Among 9 crystals that contain indium, I looked for one with a volume per atom of 12.500 Å³ to within 0.600 Å³. The calculations were done with SevenNet-l3i5 in SevenNet 0.13.0, one candidate at a time.

For every candidate the mean atomic mass is already available, as shown in the following table.

<table>
<tr><th>candidate</th><th>mean atomic mass (u)</th></tr>
<tr><td>GaInP2 (I-42d)</td><td>61.62</td></tr>
<tr><td>In8AuSb (C222)</td><td>123.73</td></tr>
<tr><td>NbInO4 (Pban)</td><td>45.29</td></tr>
<tr><td>Ga3InN4 (P3m1)</td><td>47.50</td></tr>
<tr><td>Ga3In4As7 (R3m)</td><td>85.21</td></tr>
<tr><td>In4Sb3As (Amm2)</td><td>112.44</td></tr>
<tr><td>RbIn6Au4 (P-6m2)</td><td>142.02</td></tr>
<tr><td>Ga2In3As5 (Imm2)</td><td>85.85</td></tr>
<tr><td>In2AsP (P3m1)</td><td>83.88</td></tr>
</table>

The choice was guided by earlier results for crystals that contain indium, where those with a higher mean atomic mass mostly had a larger volume per atom. First came In4Sb3As. Its volume per atom came out at 34.843 Å³. Since the result is above the target, I moved to a lower mean atomic mass and took NbInO4 (45.29 u), which gave 12.085 Å³. Since that is close enough to 12.500 Å³, this crystal is the one the search was meant to find, and the search ends after two runs.